We seek a crystal among 13 crystals of space group C2/m with an effective hole mass of 1.70 mₑ, within 0.05 mₑ. The effective hole mass is computed for one candidate at a time. The calculations use GLLB-SC in GPAW. All structures had been relaxed with PBE+D3(BJ) before this step.

The table gives the band gap for each candidate. These values come from earlier calculations.

```
candidate	band gap (eV)
ZrHf3S8	1.7
AlAuCl4	2.9
CdHgBr4	3.2
HfSnSe4	0.9
ZrHf2S6	1.7
Zr2PtSnS8	1.1
HfSn2Se6	0.5
PtSnS4	1.0
Cd2HgCl6	4.5
CdHgCl4	4.1
HfSn2S6	1.4
ZrHfSe4	0.7
PtSnSe2S2	0.5
```

Among crystals of space group C2/m, a larger band gap mostly goes with a larger effective hole mass. Earlier results show this. We use it to pick the next candidate. The first calculation is for HfSn2S6. It yields 0.62 mₑ. The result lies below the target. So we move to a larger band gap. CdHgBr4, with 3.2 eV, gives 1.08 mₑ. Too low. The next candidate needs a larger band gap. We take Cd2HgCl6, at 4.5 eV. The result is 1.73 mₑ. This crystal meets the target of 1.70 mₑ. The search stops here.